At what biaxial strain in the (0001) plane does the mean nearest-neighbour distance of CaZn2Sb2 (P-3m1) come to 2.759 Å, within 0.001 Å? Calculations with PBEsol in the unnamed code answer this. The available settings are limited to -1.5, -1, -0.5 and 0 %.

We start at 0 % and get 2.773 Å. Our current value is too high, and stretching a crystal usually moves its atoms apart. The search therefore moves to -0.5 %, which gives 2.766 Å.

A straight line through the last two runs reaches the target at about -1.00 %. The nearest setting available is -1 %, which gives 2.758 Å. The result falls within the tolerance, so the search is finished after three runs.